**Searching crystals that contain lithium for a chosen volume per atom**

The task is to find a crystal with a volume per atom of 36.06 Å³, within 0.70 Å³. There are 12 crystals that contain lithium to choose from. We calculate them one by one with PET-OMat-S in UPET.

We start from the mean atomic mass, which is known for all candidates:

```
candidate     structure  mean atomic mass (u)
Na2Li2ScNbN4         Pm                  25.4
Ba2NaLiPd2H6      P-3m1                  43.6
LiCuHgI4           P222                 111.2
LiRhO2             R-3m                  35.5
LiYGe            P6_3mc                  56.2
Li2ScTaRh4         R-3m                  81.4
Li3NbTe2S2         Cmm2                  54.1
Li3NbFe3O8         R-3m                  27.3
Li2Zn2AsP         P-4m2                  41.8
NaLiSb2F12         R-3m                  31.3
Li5SbO5            C2/m                  21.5
LiI           rock salt                  66.9
```

Among crystals that contain lithium, a higher mean atomic mass mostly goes with a larger volume per atom. Earlier results show this. It guides our choice.

We start with Na2Li2ScNbN4. The result is 12.18 Å³.

The result is too low. A crystal with a higher mean atomic mass should help. We choose Li2ScTaRh4, at 81.4 u, and get 14.62 Å³.

This is too low. So we pick a crystal with a higher mean atomic mass: LiCuHgI4, with 111.2 u. It gives 36.36 Å³.

This is the crystal we want. It took three runs to find it.